# Adjusting the share of C replaced by B to set the density of NbV2C3 (P-3m1)

This search aims to find the share of C replaced by B at which NbV2C3 (P-3m1) attains a density of 6.09 g/cm³, to within 0.03 g/cm³, using MACE-MPA-0 calculations in MACE 0.3.16. Only the settings 0, 33.3, 66.7 and 100 % were available for the calculations, and any answer must be drawn from them.

A first calculation at 0 % gives 6.51 g/cm³.

With the first run at a limit of the range and its value too high, the search could move in one direction only. It turned next to 33.3 %, and the result was 6.32 g/cm³.

Following a linear estimate of about 74 % from the last two runs, we take the closest available setting, 66.7 %, which gives 6.07 g/cm³.

This lies within the tolerance, so the search ends here.